This section looks for the biaxial strain in the (110) plane that gives SnO2 (rutile) a minimum optical phonon frequency of 64.30 cm⁻¹, allowing a tolerance of 10.00 cm⁻¹. The calculations were carried out with PET-MAD-S 1.6 in UPET. Because the available runs cover just -2.4, -1.2, 0, +1.2 and +2.4 %, the question can only be answered to the resolution of these settings.

I started at 0 %, which gives 114.53 cm⁻¹.

This is too high. One result is not enough to tell which way to move, so a second run was done at +2.4 %, and it gives 133.52 cm⁻¹.

This moved away from the target, so I went in the opposite direction to -1.2 %, which gives 90.34 cm⁻¹.

The last two runs, joined by a straight line, point to about -3.4 %. At -2.4 %, the closest setting to that, the value is 31.37 cm⁻¹.

No setting gave a result within the tolerance. The target of 64.30 cm⁻¹ lies between the results for -2.4 % and -1.2 %, which are neighbouring settings, but neither is close enough. The nearer of the two is -1.2 %, with 90.34 cm⁻¹, and a straight line between the two results reaches the target at about -1.7 %.